### On the share of Ga replaced by Ge required for a given lattice parameter a of Ga2AsP (P-4m2)

For Ga2AsP (P-4m2), the share of Ga replaced by Ge is sought at which the lattice parameter a comes to 3.9714 Å, within 0.0005 Å. Each run is a calculation with MACE-MPA-0 in MACE. The set of settings at which calculations were possible is limited to 0, 6.25, 12.5 and 25 %.

The search begins at 12.5 %, where the value obtained is 3.9747 Å. This value is too high. Since a single run does not indicate in which direction to proceed, a second calculation is made at 25 %, which yields 3.9794 Å. A linear estimate from the last two runs places the target near 3.7 %. The closest setting that can be used is 6.25 %, and there the value is 3.9714 Å. This lies within the tolerance around the target of 3.9714 Å, and the search ends after three runs.

A summary of all runs, in the sequence in which they were made, is provided below.

| share replaced (%) | a (Å) |
|---|---|
| 12.5 | 3.9747 |
| 25 | 3.9794 |
| 6.25 | 3.9714 |